We ask at which strain along [001] under uniaxial stress the volume per atom of IrO2 (rutile) reaches 10.56 Å³, within 0.01 Å³. We answer this with PBEsol calculations in the unnamed plane-wave code. Calculations are available only at -3, -1.5, 0, +1.5 and +3 %.

We start at 0 %. This gives 10.51 Å³. The result to date is too low. The next step follows from the fact that stretching a crystal usually gives it more volume. Setting +3 % gives 10.62 Å³. We draw a straight line through the last two results. It reaches the target at about +1.4 %. At +1.5 %, the nearest option, we obtain 10.56 Å³. This agrees with the target within the tolerance, and the search ends.